The question is which of 11 crystals that contain indium has a volume per atom of 11.39 Å³, within 0.70 Å³. I answer it by calculating the candidates one after another with PET-OMAD-S in UPET. For every candidate I already have the mean atomic mass, given in this table.

| candidate | mean atomic mass (u) |
|---|---|
| GaInO3 (R3c) | 47 |
| Zr4In5Co2 (P2/m) | 96 |
| Sc2InN3 (P3m1) | 41 |
| Al4In3Sb4As3 (R3m) | 83 |
| InAu2 (P6_3/mmc) | 170 |
| Ti3InN4 (Pm-3m) | 39 |
| ScInSeO2 (P2/m) | 54 |
| Ga5InAs5N (P3m1) | 71 |
| In3Cu7 (C2) | 79 |
| In6SbAsP4 (C222) | 84 |
| Sc3AlInN5 (Cm) | 35 |

I used a trend from earlier results for crystals that contain indium. Those with a higher mean atomic mass mostly also have a larger volume per atom.

The first candidate is In3Cu7, with a volume per atom of 14.26 Å³.

Above target, so the next candidate is ScInSeO2, with a lower mean atomic mass of 54 u. It gives 16.62 Å³.

The rule of thumb failed for ScInSeO2, whose result moved away from the target. The mean atomic mass alone does not settle it, so the search continues. Since the result is too high, I moved to Sc3AlInN5, whose mean atomic mass is lower at 35 u. The result is 10.89 Å³.

This crystal is the one that matches the target of 11.39 Å³, so the search is complete.